Among 12 crystals that contain iron, we look for one whose volume per atom is 12.08 Å³, to within 0.10 Å³. Each candidate is calculated separately with PET-OMat-S, using UPET. The following table shows the mean atomic mass for all candidates, taken as known.

```json
[
  {"candidate": "FeNi6 (C2/m)", "mean atomic mass (u)": 58.29},
  {"candidate": "FeNiPt2 (R3m)", "mean atomic mass (u)": 126.17},
  {"candidate": "FeNi2 (Cmmm)", "mean atomic mass (u)": 57.74},
  {"candidate": "Fe4Ni2Pt (R-3m)", "mean atomic mass (u)": 76.55},
  {"candidate": "GaFe (P2_13)", "mean atomic mass (u)": 62.78},
  {"candidate": "InFe2Co4Si (R-3m)", "mean atomic mass (u)": 61.29},
  {"candidate": "FeNi2Mo2 (C2/m)", "mean atomic mass (u)": 73.03},
  {"candidate": "NbFeSb (half-Heusler)", "mean atomic mass (u)": 90.17},
  {"candidate": "CrFeN2 (P-4m2)", "mean atomic mass (u)": 33.96},
  {"candidate": "ZnFe2Co (P4/mmm)", "mean atomic mass (u)": 59.00},
  {"candidate": "FeCo4Pt3 (I4/mmm)", "mean atomic mass (u)": 109.60},
  {"candidate": "Fe2Co7Ni (P3m1)", "mean atomic mass (u)": 58.29}
]
```

For crystals that contain iron, earlier results suggest a simple trend: the mean atomic mass and the volume per atom tend to rise together, so a higher mean atomic mass mostly means a larger volume per atom. We let this trend guide the search.

1. We start the search with FeNi2Mo2 and obtain 12.76 Å³.
2. The result is above the target. We therefore choose a candidate with a lower mean atomic mass, namely GaFe at 62.78 u, and obtain 13.25 Å³.
3. This result for GaFe lies further from the target, which the rule of thumb did not predict. So the mean atomic mass is only part of the picture, and we carry on. Since the value is too high, the next candidate should have a lower mean atomic mass. We take FeNi2, with 57.74 u, which gives 11.09 Å³.
4. This is too low, so we turn to a crystal with a higher mean atomic mass: InFe2Co4Si, whose mean atomic mass is 61.29 u. It gives 12.22 Å³.
5. We are above the target, and a crystal with a lower mean atomic mass comes next: ZnFe2Co, at 59.00 u. Its result is 12.01 Å³.

With this, the target of 12.08 Å³ is met, and the search among the crystals ends.